## Locating the biaxial strain in the (001) plane at which GeSnO4 (P2_1/c) reaches a target mean nearest-neighbour distance

We search for the biaxial strain in the (001) plane at which the mean nearest-neighbour distance of GeSnO4 (P2_1/c) reaches 1.9218 Å within 0.0010 Å, using rigid-ion Morse calculations in LAMMPS 22 Jul 2025. The available settings are limited to -1, -0.5, 0, +0.5 and +1 %.

The first run, at -0.5 %, gives 1.9020 Å.
So far the result is too low. From physics, stretching a crystal usually moves its atoms apart. This points to 0 %, and the run gives 1.9099 Å.
A further step in the same direction, to +1 %, gives 1.9251 Å.
Since the results at 0 % and +1 % bracket the target, we calculate at +0.5 % in between and obtain 1.9180 Å.
No setting meets the tolerance. The target of 1.9218 Å lies between the results for +0.5 % and +1 %, which are neighbouring settings, but neither result falls within the tolerance. The closer of the two is +1 %, with 1.9251 Å. A linear interpolation between the two results reaches the target at about +0.77 %.